## InAlN2 (P-6m2): setting the volume per atom by means of the pressure

A search was made for the pressure at which the volume per atom of InAlN2 (P-6m2) equals 12.3 Å³ to within 0.1 Å³, using r2SCAN as implemented in VASP. Only the settings 0, 4, 8 and 16 GPa can be examined, as the runs are restricted to these values.

Starting at 0 GPa, the calculation gives 12.6 Å³.

It is known that pressure lowers the volume per atom. As the result so far was too high, the search continued with 4 GPa, yielding 12.3 Å³. That result falls within the tolerance, which brought the search to an end.